Which of 13 crystals that contain scandium has a density of 6.11 g/cm³, within 0.10 g/cm³? We calculate the density one candidate at a time with CHGNet 0.3.0 in the chgnet package. Known values of mean atomic mass for all candidates are given below.

```
candidate    structure  mean atomic mass (u)
SrScCu10        P6/mmm                 64.00
ScAl3       Cu3Au type                 31.48
ScZn2Al3O8        R-3m                 27.48
ScNbO4            P2/c                 33.64
ScGa2InN4         P3m1                 44.41
La2ScFeO6          R-3                 47.46
ScAlN2          P4/mmm                 24.99
ScPb2BiO6       P4/mmm                 76.43
Ca2ScVO6        P2_1/c                 27.20
Sc2AsTe           R-3m                 73.11
LaScCuO4          I4mm                 44.49
La2ScAlO6          R-3                 44.58
La2ScTiO6       P4/mmm                 46.66
```

The choice is guided by earlier results for crystals that contain scandium: those with a higher mean atomic mass mostly have a higher density.

La2ScTiO6 is tried first, with a density of 5.95 g/cm³. This is too low, so a crystal with a higher mean atomic mass follows: SrScCu10 (64.00 u), giving 7.07 g/cm³. A linear estimate places the target near a mean atomic mass of 49.14 u. The closest remaining candidate, La2ScFeO6 at 47.46 u, yields 6.07 g/cm³. This crystal fulfils the requirement, and the search is complete after three runs.